### A target net spin moment per atom among crystals of space group R3m that contain tellurium

The search covers 9 crystals of space group R3m that contain tellurium. The goal is a net spin moment per atom within 0.03 μB of 0.49 μB, computed with PBEsol in GPAW 26.7.0 for one candidate after another. Earlier calculations give the volume per atom of each candidate:

```
candidate  volume per atom (Å³)
CrCdTe2                    31.2
MnCdTeSe                   28.8
KVTe2                      28.3
CrAgTeSe                   26.2
ZnCoTe2                    25.0
MnZnTe2                    29.0
CdCoTe2                    27.5
MnHgTe2                    32.1
CoPdTeO                    15.6
```

In earlier results on crystals of space group R3m that contain tellurium, the net spin moment per atom was mostly larger for those with a larger volume per atom. This trend guides the choice.

1. We begin with CdCoTe2. Its net spin moment per atom comes out as 0.44 μB.
2. To raise the value, the next choice has a larger volume per atom: KVTe2, with 28.3 Å³, giving 0.50 μB.

That matches the target of 0.49 μB, and the search among the crystals stops here.